## Finding the strain along a shortest lattice vector under uniaxial stress at which GaTe (single layer) reaches the wanted band gap

The task is to find the strain along a shortest lattice vector under uniaxial stress giving GaTe (single layer) a band gap of 1.454 eV, to within 0.007 eV. Runs are done with PBEsol in VASP 6.6.1. At present, runs can be done only at -0.75, 0, +0.75 and +1.5 %.

Starting at −0.75 % gives 1.529 eV. Result of the first run: too high, at the end of the range of settings. The search therefore continues on the one remaining side, with +0.75 %, which gives 1.454 eV. With 1.454 eV at +0.75 %, the target is met after two runs.